**Adjusting the strain along [11-20] under uniaxial stress to set the volume per atom of GaN (wurtzite)**

This section asks which strain along [11-20] under uniaxial stress gives GaN (wurtzite) a volume per atom of 11.551 Å³, within 0.007 Å³. Each run is a PET-OMat-S+D3(BJ) calculation in UPET 0.3.1. We can run calculations at -1, -0.5, 0, +0.5 and +1 %, and at no other settings.

The first run, at 0 %, gives 11.517 Å³.

It is well established that stretching a crystal usually gives it more volume. With the current value too low, the sensible next choice is +1 %, and it yields 11.581 Å³.

A linear estimate through the two most recent results points to about +0.53 %. At +0.5 %, the nearest setting available, we get 11.550 Å³.

That is within the tolerance, so the search stops here.